# Searching films with (100) faces for a given ionisation energy

Among 16 films with (100) faces, which one has an ionisation energy of 4.9 eV to within 0.1 eV? I find out by calculating candidates one by one with PBEsol, in Quantum ESPRESSO.

Earlier calculations give the following values of band gap for the candidates.

```
candidate,crystal structure,film,band gap (eV)
Al3InO6(100),–,"12 Å, In at the surface",3.115
Al2O3(100),C2/m,11.5 Å,4.390
NaNO2(100),Imm2,7.1 Å,2.392
HfSnO4(100),Cmmm,16.9 Å,1.391
CsScF4(100),I-4m2,16.2 Å,5.562
Ga2InSb3(100),Imm2,4.4 Å,0.952
Al4GaP5(100),Imm2,3.9 Å,2.123
Si2GeC(100),Pmn2_1,10.2 Å,0.280
GaAlN2(100),Pmn2_1,9.4 Å,2.431
Sc2GeTe3Se(100),Imm2,14.3 Å,0.329
LiSiNO(100),Pca2_1,10.4 Å,3.612
CsTlP2S6(100),Imm2,7.1 Å,1.772
InHO2(100),Pmn2_1,6.6 Å,1.792
CdPbSe2(100),Pmn2_1,4.0 Å,1.037
Sr2HfTiO6(100),I4/m,11.2 Å,3.072
Mg3H2Cl4(100),I4/mmm,10.9 Å,4.110
```

For films with (100) faces, earlier results show that a higher ionisation energy mostly comes with a larger band gap. This guides my choice among the candidates.

A first calculation, for GaAlN2(100), gives an ionisation energy of 5.9 eV. Too high. I therefore pick CdPbSe2(100), whose band gap is smaller at 1.037 eV, and obtain 5.2 eV. A straight line through the last two results puts the target at a band gap of about 0.440 eV. Of the candidates left, Sc2GeTe3Se(100) comes nearest with 0.329 eV, and it gives 4.7 eV. The value falls short of the target. Next comes Ga2InSb3(100), with a larger band gap of 0.952 eV, and it gives 4.8 eV. The search is complete after four runs, since this is the crystal sought.